Exercise: the strain along [100] under uniaxial stress that gives InCuAu2Sn4 (P2/m) a chosen mean nearest-neighbour distance

Exercise: at which strain along [100] under uniaxial stress does the mean nearest-neighbour distance of InCuAu2Sn4 (P2/m) reach 2.7759 Å, within 0.0010 Å? Calculations with PBEsol in CP2K 2026.2 answer this. Runs are possible only at 0, +0.75, +1.5 and +2.25 %.

A first run at 0 % yields 2.7513 Å. So far the result is too low, and stretching a crystal usually moves its atoms apart. This points to +1.5 %, which gives 2.7688 Å. A straight line through the last two runs reaches the target at about +2.11 %. The nearest available setting is +2.25 %, which gives 2.7764 Å. This lies within the tolerance, so the search ends after three runs.